# Looking through films with (110) faces that contain platinum for a target surface energy

The goal here is to find, among 9 films with (110) faces that contain platinum, a crystal with a surface energy of 0.86 J/m², within 0.05 J/m². Each candidate is calculated separately with SevenNet-l3i5 in SevenNet 0.13.0. For each candidate we already have the mean nearest-neighbour distance from previous calculations:

| candidate | crystal structure | film | mean nearest-neighbour distance (Å) |
|---|---|---|---|
| NiPt(110) | P4/mmm | 3.8 Å | 2.53 |
| Al2NiPt(110) | P4/mmm | 8.4 Å | 2.50 |
| LaPtGe(110) | I4_1md | 4.6 Å | 2.61 |
| AlPt(110) | CsCl type | 19.7 Å | 2.63 |
| NiPtSi(110) | half-Heusler | 3.9 Å | 2.33 |
| MnCoNiPt(110) | Pmm2 | 6.4 Å | 2.45 |
| Li2PtSb(110) | F-43m | 4.5 Å | 2.61 |
| PtSn4(110) | Ccce | 5.6 Å | 2.74 |
| NiPtSi2(110) | P4mm | 4.6 Å | 2.35 |

Among films with (110) faces that contain platinum, earlier results suggest that the surface energy is mostly lower when the mean nearest-neighbour distance is larger. The search makes use of this trend.

The first candidate is NiPtSi2(110), with a surface energy of 0.92 J/m².

The value lies above the target. We therefore choose a crystal with a larger mean nearest-neighbour distance, namely MnCoNiPt(110) (2.45 Å), which gives 1.65 J/m².

The result for MnCoNiPt(110) went the wrong way, despite the rule of thumb. The mean nearest-neighbour distance alone does not settle the question, so we keep searching. Since the result is above the target, we look for a larger mean nearest-neighbour distance. LaPtGe(110), at 2.61 Å, gives 0.89 J/m².

This result meets the tolerance, so this crystal is the one we wanted.